## Selecting from crystals that contain aluminium by target density of states near the Fermi level

Calculations with LDA in Quantum ESPRESSO are run on one candidate at a time to find which of 8 crystals that contain aluminium has a density of states near the Fermi level of 0.470 states/eV per atom, within 0.010 states/eV per atom.

The table sets out the mean nearest-neighbour distance of every candidate, as known from earlier calculations.

| candidate | mean nearest-neighbour distance (Å) |
|---|---|
| Sc3AlC (Pm-3m) | 2.3952 |
| Ti3AlC (Pm-3m) | 2.2232 |
| TiAl2 (Cmcm) | 2.6949 |
| Al4GeC2 (R3m) | 2.1022 |
| TaAlNi2 (Heusler) | 2.5403 |
| AlRu (WC type) | 2.5258 |
| TiAl3N4 (P-43m) | 1.8958 |
| Al3Ni5 (Cmmm) | 2.4024 |

For crystals that contain aluminium, earlier data link a larger mean nearest-neighbour distance to a higher density of states near the Fermi level in most cases, and this steers the selection.

Starting with TiAl2, the calculated density of states near the Fermi level is 0.709 states/eV per atom. The last result is too high, so a crystal with a smaller mean nearest-neighbour distance comes next: Ti3AlC, at 2.2232 Å. It gives 0.560 states/eV per atom. By a linear estimate, the target corresponds to a mean nearest-neighbour distance of about 1.9383 Å. Of the remaining candidates, TiAl3N4 is closest at 1.8958 Å. Its result is 0.474 states/eV per atom. That matches the target of 0.470 states/eV per atom within the tolerance, so this is the crystal looked for, found after three runs.